## Finding the strain along [110] under uniaxial stress at which Li2AuSb (F-43m) has the desired volume per atom

At what strain along [110] under uniaxial stress does the volume per atom of Li2AuSb (F-43m) reach 17.32 Å³, within 0.01 Å³? This is determined by calculations with PBEsol in Quantum ESPRESSO 7.5. The available settings are limited to -0.75, 0, +0.75 and +1.5 %, and no runs can be made at other values.

Starting at 0 %, the result is 17.25 Å³.

As stretching a crystal usually gives it more volume, and the present result is too low, the setting +1.5 % lies on the appropriate side. Its run gives 17.32 Å³. This agrees with the target of 17.32 Å³ within the tolerance. The search stops.